## Crystals that contain zirconium screened for a target formation energy

The aim is to identify, among 12 crystals that contain zirconium, one whose formation energy equals -3.665 eV/atom within 0.100 eV/atom. Each candidate is calculated separately in the unnamed plane-wave code using r2SCAN. For all candidates, the mean atomic mass is available in advance, as shown below.

```
candidate,structure,mean atomic mass (u)
ZrVO4,Pc,34.36
ZrTi3Ge2,I4mm,63.35
Ba3Zr2HfO9,P4/mmm,61.13
Zr4AgAu,P4/mmm,111.62
ZrZnF6,R-3,33.82
Zr2Rh,I4/mcm,95.12
Lu3ZrSe4,Pm-3m,116.50
ZrHf3N4,P-6m2,85.34
LuZr2AlO7,Imma,45.13
Zr3HfO8,Pm-3m,48.35
ZrNbSi2,R-3m,60.08
Zr2Pb2N3F3,Pmmm,69.59
```

Previous results for crystals that contain zirconium suggest that the formation energy is mostly higher when the mean atomic mass is higher, and the candidates are chosen accordingly.

The initial calculation, for ZrHf3N4, returns -1.877 eV/atom. That is too high, so the next candidate has a lower mean atomic mass: Zr3HfO8, at 48.35 u. It gives -3.698 eV/atom. With this result inside the tolerance, the crystal sought has been found after two runs.